The biaxial strain in its plane at which Pt3SeS5 (single layer) reaches a given film height

This part of the data set asks at which biaxial strain in its plane the film height of Pt3SeS5 (single layer) reaches 2.537 Å, within 0.005 Å. The answer comes from calculations with GFN1-xTB in tblite. The data set contains runs for 0, +0.75, +1.5 and +2.25 %, and for no other settings.

Starting at 0 %, the calculation gives 2.645 Å. The search started at one end of the available settings. That first value is too high, so the remaining candidates all lie on one side, and +0.75 % comes next. Its result is 2.608 Å. Drawing a straight line through the last two results puts the target near +2.19 %. The closest setting that can be used is +2.25 %, and it gives 2.535 Å. Since this falls within the tolerance, the search is complete.